Task: set the biaxial strain in the (100) plane so that the volume per atom of SbSeI (Pnma) is 31.12 Å³, within 0.09 Å³. Method: PBE+D3(BJ). Program: VASP 6.6.1. The choice of setting is limited to -2.4, -1.2, 0, +1.2 and +2.4 %.

The first run, at 0 %, gives 30.71 Å³. The value so far is too low. Since stretching a crystal usually gives it more volume, the next setting is +2.4 %. It gives 31.61 Å³.

Drawing a straight line through the last two results points to about +1.1 %. The next run is at +1.2 %, the nearest possible. It gives 31.17 Å³. This lies within the tolerance. The search is complete after three runs.